### Which of the films with (100) faces meets a set ionisation energy

Among 8 films with (100) faces, one with an ionisation energy of 5.050 eV, within 0.060 eV, was sought. Candidates were calculated one after another with PBE0 in the unnamed plane-wave code. Structure relaxation had been done earlier with r2SCAN. Each candidate's band gap, as obtained in earlier calculations, is given in the following table.

| candidate | crystal structure | film | band gap (eV) |
|---|---|---|---|
| ZrSO(100) | P4/nmm | 10.7 Å | 3.1 |
| SrBiClO2(100) | Cmcm | 11.4 Å | 3.6 |
| Ga2In3As5(100) | Imm2 | 8.4 Å | 2.3 |
| FeAs2(100) | Pnnm | 7.9 Å | 0.4 |
| Sr2GaSbO6(100) | I4/m | 11.0 Å | 3.3 |
| MgCdHg3S5(100) | Imm2 | 8.3 Å | 2.7 |
| In3AsP2(100) | Imm2 | 4.2 Å | 3.1 |
| GaAlN2(100) | P-4m2 | 7.9 Å | 3.8 |

Earlier results for films with (100) faces showed that those with a larger band gap mostly had a higher ionisation energy. This trend guided the choice of candidates.

The first calculation, for Ga2In3As5(100), returned 5.674 eV.

Since the value exceeded the target, FeAs2(100) was chosen for its smaller band gap of 0.4 eV. Its result was 5.052 eV.

Target met by FeAs2(100): 5.052 eV, after two runs.